We want to find the share of Cu replaced by Ag at which the mean nearest-neighbour distance of CuSbS2 (Pnma) reaches 2.475 Å, within 0.008 Å. We answer this with calculations using PBEsol in VASP. The runs are limited to 0, 25, 50, 75 and 100 %.

We start at 75 %. The result is 2.425 Å. That is too low. To find out which way to go, we make a second run at 25 %. The result is 2.348 Å. The direction of the last step was wrong. A run at 100 %, on the other side, gives 2.476 Å. This is within the tolerance, and the search is finished. By interpolation between the runs, the exact target of 2.475 Å lies at about 99.5 %.